We have 11 crystals with the zinc-blende structure. We want one with a bulk modulus of 162.7 GPa, give or take 6.0 GPa. Each candidate is calculated separately with PBEsol in the unnamed plane-wave code. We already know the volume per atom for every candidate from earlier calculations. Here they are.

```
candidate  volume per atom (Å³)
GaP                       20.11
CuO                       11.01
TaC                       13.74
CuSe                      19.68
GaAs                      22.65
GaSb                      28.53
GaN                       11.38
GaBi                      31.76
ZnO                       11.76
SiSn                      26.96
ScN                       14.18
```

The volume per atom is a good guide here. For crystals with the zinc-blende structure, earlier results show that a larger volume per atom mostly means a lower bulk modulus. We choose candidates with this in mind.

First we calculate SiSn. The result is 61.4 GPa. The result is below what we want. We turn to ScN, which has a smaller volume per atom of 14.18 Å³. Its calculation gives 149.2 GPa. By a straight line through the last two points, the target lies near 12.21 Å³ in volume per atom. ZnO (11.76 Å³) is nearest and gives 145.1 GPa. With ZnO, we got further from the target. The rule of thumb did not work here. Other things besides the volume per atom matter. The search goes on. Since the value falls short of the target, CuO was taken next because of its smaller volume per atom of 11.01 Å³. The result is 159.1 GPa. This is the crystal we were looking for. The search stops here.